**Matching a target maximum gap near the Fermi level within point defects in crystals that contain nitrogen**

Which of 9 point defects in crystals that contain nitrogen has a maximum gap near the Fermi level of 2.30 eV, within 0.10 eV? We calculate the maximum gap near the Fermi level one candidate at a time with r2SCAN in the unnamed plane-wave code.

Earlier calculations provide the distance to the site's neighbours of each candidate, listed below.

| candidate | crystal structure | defect | mean distance to neighbours (Å) |
|---|---|---|---|
| Zn3N2 | Ia-3 | Li-doped, cell of 40 atoms | 2.1330 |
| Si3N4 | P6_3/m | Li-doped, cell of 42 atoms | 1.8885 |
| Sc4AlN5 | I4/m | O-doped, cell of 30 atoms | 2.2691 |
| PtN2 | Pa-3 | Te-doped, cell of 24 atoms | 2.2436 |
| Ge3N4 | P6_3/m | Ni-doped, cell of 42 atoms | 1.8627 |
| Al5GaN6 | P3m1 | C-doped, cell of 48 atoms | 1.9557 |
| Al2GaB2N5 | R3m | Cd-doped, cell of 40 atoms | 2.0709 |
| GaAlN2 | R3m | 8.33% Sn | 2.0827 |
| CuCSN | R3m | Br-doped, cell of 32 atoms | 1.7800 |

Among point defects in crystals that contain nitrogen, a larger distance to the site's neighbours mostly goes with a smaller maximum gap near the Fermi level, according to earlier results. The search uses this to pick candidates.

1. We start with Cd-doped Al2GaB2N5, which gives 2.69 eV.
2. Too high. We therefore turn to GaAlN2 with 8.33% Sn, whose distance to the site's neighbours is larger at 2.0827 Å, and obtain 2.35 eV.

This is the crystal in question, and the search ends after two runs.